## Pressure and the lattice parameter a of Si3N4 (P6_3/m): locating a target value

The task is to find the pressure at which Si3N4 (P6_3/m) has a lattice parameter a of 7.597 Å. A deviation of 0.005 Å is allowed. Each run is a calculation with PET-OMat-S, done in UPET. A calculation is possible at 0, 3, 6 and 9 GPa, but at no other setting.

The first setting is 9 GPa. The value there is 7.566 Å.
We have a value that is too low. It is known that pressure usually shortens the lattice parameters. This points to 6 GPa as the next setting. That run gives 7.597 Å.
The target of 7.597 Å is reached within the tolerance. The search ends after two runs.